Using PBE in VASP, I searched for the pressure at which the minimum direct gap of NaCl (rock salt) equals 5.54 eV, within a tolerance of 0.04 eV. The calculations can only be carried out at 0, 2, 4, 6 and 8 GPa, so the answer is limited to these settings.

A first run at 0 GPa gave a value of 5.01 eV. 2 GPa was tried next, because the first run, made at the end of the range of settings, gave a value that was too low and left candidates on one side only. It gave 5.29 eV. Drawing a straight line through the last two results, one arrives at about 3.8 GPa. The closest setting available is 4 GPa, and it gave 5.52 eV. With this result the target is met within the tolerance, after three runs.